For FeCo3Ni3Pt (P4mm), the aim is a mean nearest-neighbour distance of 2.518 Å within 0.001 Å. The strain along [001] under uniaxial stress is varied, and each setting is calculated with PBE in VASP 6.6.1. The calculations are restricted to the following settings: -1, 0, +1 and +2 %.

A first calculation at 0 % gives a value of 2.513 Å.
Because stretching a crystal usually moves its atoms apart, a result that is too low tells us which side of the range to try next. We therefore choose +1 % and obtain 2.518 Å.
This lies within the tolerance, which completes the search.